Among 13 crystals that contain tellurium, we looked for a crystal whose volume per atom came to 31.4 Å³, to within 0.4 Å³, running PET-OMat-S in UPET 0.3.1 for one candidate at a time.

What we knew going in was the mean atomic mass of each candidate, shown below.

```
candidate,structure,mean atomic mass (u)
AgPTe3,C2/m,104
CaZnTe2,P-31m,90
Zn6Cd2TeSeS6,Pm,64
CoGe2TeO6,Fm-3m,43
Ge2As2Te3S2,Cm,82
Ge3PbTe4,R3m,117
AlInAg2Te4,I-4,108
Mg5HgTe4Se2,P3m1,83
Cd6TeSe2S3,P31m,88
GePbTeS,R3m,110
Sc4Te,P-42_1c,61
ZnHg4Te3S2,R3m,131
NbTe,NiAs type,110
```

Earlier work on crystals that contain tellurium had shown that a higher mean atomic mass mostly meant a larger volume per atom, so we chose accordingly.

Our first calculation was for Zn6Cd2TeSeS6 and gave a volume per atom of 23.2 Å³. That was too low, so the next crystal had a higher mean atomic mass. It was AgPTe3, with 104 u, and it gave 29.7 Å³. The linear estimate from the last two results gave a mean atomic mass of about 114 u for the target. Nearest among the rest was Ge3PbTe4, at 117 u, with a result of 31.2 Å³. So this was the crystal we had been looking for.